## Computational screening of films that contain aluminium by work function

The aim is a work function of 4.09 eV (within 0.02 eV) among 11 films that contain aluminium. PBE calculations in VASP 6.6.1 treat one candidate at a time.

As a starting point, the table below gives the mean nearest-neighbour distance of each candidate from earlier calculations.

| candidate | crystal structure | film | mean nearest-neighbour distance (Å) |
|---|---|---|---|
| Ti5Al9Ga6(100) | – | 10 Å, Ga at the surface | 2.7203 |
| Al2InN3(10-10) | P-3m1 | 7.9 Å | 1.9419 |
| Mg2Zr9Al(111) | – | 8 Å, Mg at the surface | 3.0023 |
| AlB2P3(11-20) | P3m1 | 5.1 Å | 2.0069 |
| Al5In2(11-20) | R-3m | 6.2 Å | 2.8182 |
| Al3Ni2(10-10) | P-3m1 | 3.5 Å | 2.3978 |
| MnAlInCu(110) | P4mm | 8.4 Å | 2.6085 |
| Al3Pd2(0001) | P-3m1 | 20.9 Å | 2.5521 |
| Al3NiPt(11-20) | P3m1 | 4.2 Å | 2.4872 |
| Al3Cu2(0001) | P-3m1 | 5.1 Å | 2.5064 |
| Al2Cd(100) | I4/mmm | 7.6 Å | 2.8409 |

Earlier results for films that contain aluminium indicate that those with a larger mean nearest-neighbour distance mostly have a smaller work function, which is used to guide the search.

For Al3Cu2(0001), the first candidate, the calculated work function is 4.33 eV. A larger mean nearest-neighbour distance is needed, and Al5In2(11-20) (2.8182 Å) is calculated next, returning 4.10 eV. This crystal is the one sought, and the search ends after two runs.